We look for the biaxial strain in the (0001) plane that brings the mean nearest-neighbour distance of Si2Ge (P-3m1) to 2.3533 Å. A deviation of 0.0010 Å is allowed. The method is LDA, in CP2K 2026.2. We can run the calculation at -2, -1, 0, +1 and +2 % only.

Start at 0 %. The result is 2.3414 Å. The current value is too low. Physics tells us that stretching a crystal usually moves its atoms apart. This points to +1 %, which gives 2.3476 Å. Draw a straight line through the last two results. It meets the target near +1.9 %. So the next run is at +2 %, which gives 2.3539 Å. That is close enough. The search took three runs.